### Finding the biaxial strain in the (0001) plane at which Ba3CaNb2O9 (P-3m1) reaches a target volume per atom

At which biaxial strain in the (0001) plane does the volume per atom of Ba3CaNb2O9 (P-3m1) come to 15.75 Å³, within 0.03 Å³? This was determined from PBE calculations in VASP 6.6.1. Within this study, runs can be made at 0, +1, +2 and +3 % and at no other setting.

Starting from 0 %, we obtain 15.15 Å³. At this stage the result was too low. It is known that stretching a crystal usually gives it more volume, so +2 % was chosen next, giving 15.54 Å³.

The linear estimate from the last two runs is about +3.1 %. Choosing the nearest setting, +3 %, gives 15.75 Å³. Since this result is within the tolerance, no further runs were needed. In total, the search took three runs.